Which of the crystals that contain aluminium has the wanted c-axis product of resistivity and mean free path

Which of 9 crystals that contain aluminium has a c-axis product of resistivity and mean free path of 14.0 ×10⁻¹⁶ Ω m², within 0.2 ×10⁻¹⁶ Ω m²? The c-axis product of resistivity and mean free path is calculated for one candidate at a time with LDA in VASP 6.6.1.

Each candidate's volume per atom is known from earlier calculations. The values are:

| candidate | structure | volume per atom (Å³) |
|---|---|---|
| AlCuPt | P3m1 | 13.6 |
| AlCu | R-3m | 13.0 |
| TiAl2Ni | P4/mmm | 13.3 |
| TiAl2Pt | P4/mmm | 14.7 |
| TiAl2Rh | P3m1 | 14.8 |
| AlNiCu | P3m1 | 11.7 |
| Al2CoRu | P4/mmm | 12.0 |
| Al2Ni | P-3m1 | 13.2 |
| TiAl2Ag | P3m1 | 15.8 |

To decide which candidate to try, we use what is known about crystals that contain aluminium. Earlier results show that those with a larger volume per atom mostly have a larger c-axis product of resistivity and mean free path.

The first candidate is AlNiCu. Its c-axis product of resistivity and mean free path comes out as 7.9 ×10⁻¹⁶ Ω m². The result is below the target. The next choice is a crystal with a larger volume per atom: AlCuPt, at 13.6 Å³. It gives 7.6 ×10⁻¹⁶ Ω m². Against the expected tendency, AlCuPt moved the result away from the target. The volume per atom alone does not determine the outcome. The search goes on. To raise the result, we choose a larger volume per atom. The candidate TiAl2Ag (15.8 Å³) gives 14.0 ×10⁻¹⁶ Ω m². The value is within the tolerance. This crystal is therefore the one sought, and the search ends after three runs.